The mean nearest-neighbour distance of crystals of space group P-4m2 and the search for a specified value

Which of 9 crystals of space group P-4m2 has a mean nearest-neighbour distance of 2.49 Å, to within 0.03 Å? To answer this, candidates are calculated one after another with PET-OMat-S in UPET.

For all candidates, the mean atomic mass is available in advance, as shown below.

```
candidate,mean atomic mass (u)
TiSi3O8,21.7
Al3GaIn2P6,47.2
Ni3Pt3Sb2,125.6
SiPbC2,64.8
Mn2CuAuAs2,86.7
Ca3Hf3Al2C2,73.4
Al2SbP,51.7
Cu2ICl,72.4
W2SiGeO8,49.7
```

Among crystals of space group P-4m2, a higher mean atomic mass has in earlier results mostly gone with a larger mean nearest-neighbour distance, and the selection is guided accordingly. Starting with SiPbC2, one obtains a mean nearest-neighbour distance of 2.03 Å. This is too low, so a crystal with a higher mean atomic mass is taken next. The choice is Mn2CuAuAs2, with a mean atomic mass of 86.7 u, and it gives 2.59 Å. A linear estimate from the last two results places the target near a mean atomic mass of 82.8 u. The nearest remaining candidate is Ca3Hf3Al2C2, with 73.4 u, which yields 2.49 Å. This result matches the target within the tolerance, so the crystal is the one being looked for. The search required three runs.